### Finding the strain along [1-100] under uniaxial stress that gives WS2 (P6_3/mmc) its target density

The question for WS2 (P6_3/mmc) is at which strain along [1-100] under uniaxial stress its density reaches 7.571 g/cm³, within 0.010 g/cm³. We answer it with PET-OMat-S+D3(BJ) calculations in UPET. The settings available for runs are 0, +1.5, +3 and +4.5 %, and only those.

At 0 %, the first result is 7.783 g/cm³. So far the result is too high. We know that stretching a crystal usually lowers its density, so that points to +3 % as the next setting. It gives 7.638 g/cm³. The straight line through the two most recent runs hits the target around +4.4 %. At +4.5 %, the nearest available setting, we get 7.571 g/cm³. Good enough: it is inside the tolerance band around 7.571 g/cm³, so no further runs are needed.

To keep things easy to follow, all runs so far are collected below in the order they were done.

```
strain (%)  density (g/cm³)
0                     7.783
3                     7.638
4.5                   7.571
```